Among 11 crystals that contain magnesium, we look for one with a band gap of 2.303 eV ± 0.100 eV. Candidates are calculated one by one with PBE in Quantum ESPRESSO. Before these calculations, the structures were relaxed with PBEsol.

The candidates and their known mean atomic masses:

| candidate | structure | mean atomic mass (u) |
|---|---|---|
| MgTiO3 | R3c | 24 |
| Mg3Pd2 | P-3m1 | 57 |
| MgCdTe2 | P-4m2 | 98 |
| MgO | rock salt | 20 |
| Mg4ZnCdO6 | P-3m1 | 31 |
| MgGeO3 | Pnma | 29 |
| MgSnN2 | R3m | 43 |
| MgSb2 | P2_1/m | 89 |
| MgS | P6_3mc | 28 |
| MgReBiSb | I4/mmm | 135 |
| La2MgNi2 | P4/mbm | 84 |

Earlier results for crystals that contain magnesium show that those with a higher mean atomic mass mostly have a smaller band gap. This guides the choice. The first calculation, for La2MgNi2, gives a band gap of 0.000 eV. This is too low, so the next candidate has a lower mean atomic mass: Mg4ZnCdO6, at 31 u. It gives 2.277 eV. This crystal is the one that was looked for, so the search ends after two runs.